### Finding the pressure at which K2LaCuCl6 (Fm-3m) reaches a chosen lattice parameter a

For K2LaCuCl6 (Fm-3m), the question is what pressure gives a lattice parameter a of 10.0254 Å, within 0.0300 Å. Runs at different settings were calculated in UPET with PET-OMAD-S. Only a fixed set of settings is available for the runs, namely 0, 2, 4, 6 and 8 GPa.

The search starts at 0 GPa, where the result is 10.3545 Å. At this stage the value is too high. Since pressure usually shortens the lattice parameters, the search moved to 4 GPa, and the calculation there gave 10.0268 Å. This result is close enough to the target of 10.0254 Å, and the search stops after two runs.